### Choosing the biaxial strain in the (010) plane that gives AlGa4In3As8 (Pm) a target minimum direct gap

In this exercise we ask at which biaxial strain in the (010) plane the minimum direct gap of AlGa4In3As8 (Pm) reaches 2.676 eV, within 0.020 eV. We answer it with CAM-B3LYP calculations in VASP 6.6.1. The atomic positions and cell shapes were taken from a relaxation with r2SCAN. Only the settings -1, 0, +1 and +2 % are open to us, so we work with these.

We start at +1 %. The result is 2.840 eV.

That is too high. From one run we cannot tell which way to go, so we try +2 % next. It gives 2.668 eV. We are within the tolerance now, and the search stops.